Finding a crystal of the right elastic constant C12 among crystals of three elements

Among 8 crystals of three elements, we look for one whose elastic constant C12 is 93 GPa, allowing 5 GPa. Each candidate's elastic constant C12 is calculated in turn using PET-OMAD-S in UPET.

We begin from the volumes per atom obtained in earlier calculations, shown for each candidate in the table that follows.

```
candidate     structure  volume per atom (Å³)
SbAsO4           I4_1/a                 12.22
InAgSn             P3m1                 22.62
TaNbC2           P4/mmm                 10.98
Al3Cu2Ir         P4/mmm                 13.06
Ca2AsI             R-3m                 29.78
BaAl2C2           P-3m1                 15.12
ZrRuSb     half-Heusler                 20.50
Al5Sb4As         P4/mmm                 20.93
```

To decide which candidate to try, we rely on earlier results for crystals of three elements, in which those with a larger volume per atom mostly have a lower elastic constant C12.

Beginning with InAgSn, we find an elastic constant C12 of 46 GPa. As this falls short, the next choice is ZrRuSb, whose volume per atom of 20.50 Å³ is smaller, and its result is 106 GPa. Drawing a straight line through the last two results, we expect the target near a volume per atom of 20.96 Å³. The closest remaining candidate is Al5Sb4As (20.93 Å³), which yields 76 GPa. After three runs, the search stops without finding the crystal it was meant to find. The rule behind the search and the values obtained so far place the wanted volume per atom between 20.50 Å³ and 20.93 Å³, but no remaining candidate has a volume per atom in that range. Of the crystals computed, ZrRuSb came closest, with 106 GPa.